For Ti5Ir6Mo (Pm), the biaxial strain in the (010) plane is to be found at which the in-plane stress equals −2.64 GPa within 0.60 GPa. Runs are made with PBEsol in the unnamed code. Only the settings -1.5, -0.75, +0.75 and +1.5 % can be used for runs.

The search is begun at +0.75 %, where 2.77 GPa is found.

The current value being too high, the next setting is taken on the side indicated by the fact that more stretching needs more tensile stress. At −0.75 %, −3.05 GPa is found. The result agrees with the target, −2.64 GPa, to within the tolerance. The search is therefore stopped.